Determination of the biaxial strain in the (100) plane giving a set minimum direct gap for BaTiO3 (P4mm)

The biaxial strain in the (100) plane is sought at which the minimum direct gap of BaTiO3 (P4mm) comes to 2.56 eV, within 0.01 eV. The minimum direct gap is calculated with r2SCAN in VASP 6.6.1. Structures: relaxed with PBEsol before these calculations. Only the settings -1.5, -0.75, 0, +0.75 and +1.5 % are available for calculation.

Run 1 (0 %): 2.61 eV. The result exceeds the target. To find the direction, a second run is made at +0.75 %, giving 2.65 eV.

The last two runs, joined by a straight line, put the target near -0.94 %. Run at -0.75 %, the closest available: 2.56 eV. This is close enough to the target, and the search ends here after three runs.